Goal: find the uniaxial strain along z at which the energy above the undeformed crystal of Pd (fcc) reaches 0.9 meV/atom, within 0.3 meV/atom. Calculations with r2SCAN in the unnamed code answer this. Calculations are available at -3, -2.5, -2, -1.5, -1 and −0.5 % and at no other settings.

Run one is at −2 % and gives 4.2 meV/atom.

Next run: −1 %, chosen because the value is too high and the energy rises as the crystal is deformed further. It gives 1.0 meV/atom.

The search ends with this run, as the result lies within the tolerance.